The question here is which biaxial strain in the (10-10) plane sets the mean nearest-neighbour distance of LiPd (WC type) to 2.5959 Å, within 0.0040 Å, and we answer it with PBE calculations in CP2K. Only the settings -1.5, 0, +1.5 and +3 % are open to calculation.

Our first run uses +3 % and returns 2.6767 Å. The current result is too high. It is known that stretching a crystal usually moves its atoms apart. The search accordingly steps to +1.5 %, where the value becomes 2.6570 Å. We move further in the same direction, to 0 %, since the last step falls short. This yields 2.6368 Å. This moves toward the target without reaching it, so the next run lies further on, at -1.5 %. It gives 2.5982 Å. The value falls within the tolerance, and the search concludes here.